## Finding the pressure that gives AlB3N4 (P-6m2) a chosen density

For AlB3N4 (P-6m2), we search for the pressure that brings the density to 2.274 g/cm³, accepting any result within 0.010 g/cm³. All runs use MACE-MPA-0+D3(BJ) in MACE. Runs are available at 0, 2, 4 and 6 GPa and at no other settings.

Starting at 4 GPa, we get a result of 2.497 g/cm³. The value obtained so far is too high. Since pressure raises the density, the next run uses 2 GPa, which gives 2.365 g/cm³. The linear estimate from the last two runs is about 0.6 GPa. The nearest setting we can use is 0 GPa, and it gives 2.269 g/cm³. That is within the tolerance, and the search stops here, after three runs in total.

All runs discussed so far are collected in the following table, in the order they were carried out.

```
pressure (GPa),density (g/cm³)
4,2.497
2,2.365
0,2.269
```